Problem: from 8 crystals that contain hafnium, find a crystal with a band gap of 2.3 eV (tolerance 0.1 eV). The band gap is computed with PBE in SIESTA for one candidate at a time.

For each candidate, the table lists the formation energy obtained in earlier calculations.

```
candidate         structure  formation energy (eV/atom)
HfSnO4                 P2/c                      -2.512
ZrHfSi4Sn2O16         P-4m2                      -2.527
HfO2               P4_2/mnm                      -3.528
HfPtGe         half-Heusler                      -0.933
HfNbAlC               P-3m1                      -0.655
HfTiNbVN4              P2/m                      -1.582
Ba2Mg3Hf2Co2           P2/m                       0.136
Hf3NbO8                Amm2                      -3.297
```

For crystals that contain hafnium, earlier results suggest that a higher formation energy usually comes with a smaller band gap, so the choice follows that trend.

First, HfTiNbVN4 is calculated, with a band gap of 0.0 eV. The value is too low. Moving to a lower formation energy, we calculate HfO2, whose formation energy is -3.528 eV/atom, and obtain 3.8 eV. The last two points, taken on a straight line, give about -2.760 eV/atom as the formation energy for the target. The nearest remaining crystal is ZrHfSi4Sn2O16, at -2.527 eV/atom, and it yields 2.4 eV. This crystal is the one sought, and the search ends.